**Searching among crystals of space group I-4 that contain oxygen for a chosen band gap**

This section searches 11 crystals of space group I-4 that contain oxygen for one with a band gap of 7.4 eV, to within 0.2 eV. Candidates are calculated one at a time with HSE06 in the unnamed plane-wave code. The crystal structures were not relaxed with the method used for the properties but, in a preceding step, with PBE.

The table below lists the candidates together with their mean atomic mass, which is already known.

| candidate | mean atomic mass (u) |
|---|---|
| SrZrSnPbO6 | 60.07 |
| ScPO4 | 23.32 |
| SrZrTiPbO6 | 52.99 |
| SrCaScVO6 | 31.96 |
| AlPO4 | 20.33 |
| SrZrHfPbO6 | 66.05 |
| GaPO4 | 27.45 |
| Zn4SiGeO8 | 35.02 |
| BPO4 | 17.63 |
| Cd4SiGeO8 | 48.45 |
| Mg4SiGeO8 | 23.28 |

Earlier results for crystals of space group I-4 that contain oxygen indicate that a higher mean atomic mass mostly goes together with a smaller band gap. The choice of candidates was based on this. As a starting point, Mg4SiGeO8 is calculated, giving a band gap of 5.3 eV. This is too low, so a crystal with a lower mean atomic mass is tried next: BPO4, whose mean atomic mass is 17.63 u. It gives 9.2 eV. By a linear estimate from the last two runs, the target lies at a mean atomic mass of about 20.24 u. The calculation for the nearest remaining candidate, AlPO4 with 20.33 u, gives 7.4 eV. The result agrees with the target of 7.4 eV within the tolerance, and the search among the crystals ends here.